Our target is an in-plane stress of -0.802 GPa for MgZnSeS (R3m), within 0.080 GPa. We vary the biaxial strain in the (10-10) plane and calculate each setting with CHGNet 0.3.0+D3(BJ) in the chgnet package. At present the workflow accepts just the settings -2, -1, +1 and +2 %.

Our first run uses -1 % and returns -0.466 GPa. The current value is too high, and more stretching needs more tensile stress. The next run therefore uses -2 % and returns -0.776 GPa. The result matches -0.802 GPa within the tolerance, and the search stops after two runs.